The aim is to locate the pressure for which the density of CaSnO3 (R-3) comes to 5.41 g/cm³ within 0.02 g/cm³, using PET-MAD-S 1.6 in UPET. Runs are only possible at 0, 3, 6, 9 and 12 GPa, so the answer has to come from one of those settings.

The search begins at 6 GPa, which gives 5.35 g/cm³. The value so far is too low, and since pressure raises the density, the next setting to try is 9 GPa, which gives 5.45 g/cm³. The search ends without a match. Between 6 GPa and 9 GPa, two adjacent settings, the result passes through 5.41 g/cm³, but neither falls within the tolerance. The nearer of the two is 9 GPa, giving 5.45 g/cm³, and a linear estimate places the target near 7.8 GPa.